The aim is to find the strain along [100] under uniaxial stress at which ZrTiSi4 (F222) has a volume per atom of 15.651 Å³ (within 0.030 Å³), using PBE calculations carried out with CP2K 2026.2. Only the settings -2.4, -1.2, 0, +1.2 and +2.4 % were accessible in the calculations.

The search begins at 0 %, where the result is 15.529 Å³. Because stretching a crystal usually gives it more volume, a result that is too low points to +2.4 % as the next setting. That run gives 15.789 Å³. Next, +1.2 % is chosen as the available setting nearest to +1.1 %, where a straight line through the last two results meets the target. It gives 15.658 Å³. With this value inside the tolerance, the search is complete.